Target minimum direct gap within a set of crystals of space group R-3m that contain sulfur

The task is to find, among 14 crystals of space group R-3m that contain sulfur, one with a minimum direct gap of 1.6 eV within 0.1 eV. The minimum direct gap is calculated with PBEsol in VASP 6.6.1, candidate by candidate. Earlier calculations have already provided the formation energy of every candidate:

| candidate | formation energy (eV/atom) |
|---|---|
| HgPb3S4 | −0.4167 |
| HfSn3S8 | −0.6742 |
| LuSF | −2.9228 |
| Pb5Se2S3 | −0.5455 |
| Sn2SeS3 | −0.4240 |
| CsInS2 | −0.8962 |
| CaPbS2 | −1.3561 |
| Cs2ZnS2O6 | −1.6275 |
| Ba2SO | −2.3175 |
| ZrSn3S8 | −0.6604 |
| TiSn3S8 | −0.6039 |
| Pb2TeS | −0.4442 |
| LiInS2 | −0.9331 |
| LuAgS2 | −1.2682 |

For crystals of space group R-3m that contain sulfur, earlier results link a higher formation energy mostly to a smaller minimum direct gap. The next candidate is chosen accordingly.

We start with Pb2TeS. Its minimum direct gap comes out as 0.4 eV. Too low. We move to a lower formation energy and take CaPbS2 (−1.3561 eV/atom), which gives 1.6 eV. With the target, 1.6 eV, met, this is the crystal sought. The search ends after two runs.